For GeSnSe2 (R-3m), we want the biaxial strain in the (0001) plane that gives an in-plane stress of 1.116 GPa within 0.200 GPa. Calculations with PBE in VASP 6.6.1 settle this. Runs are possible only at the following settings: -2.4, -1.2, +1.2 and +2.4 %.

We start at +2.4 % and obtain 1.899 GPa. So far the result is too high, and more stretching needs more tensile stress. That points to +1.2 % as the next setting. It gives 1.000 GPa. This result is close enough to 1.116 GPa, so we stop here.